This search targets a strain normal to the plane of -1.068 %, within 0.200 %, for AlGaPN (Pmm2). The variable is the biaxial strain in the (001) plane, and r2SCAN+D3(BJ) calculations in VASP supply each value. We restrict the runs to -2, -1, +1 and +2 %, and no intermediate settings are computed.

A first run at +2 % returns -2.178 %.

The current result is too low, and a crystal that is stretched in a plane usually gets thinner across it. The next run therefore uses +1 % and yields -1.071 %. The value now falls within the tolerance, which ends the search after two runs.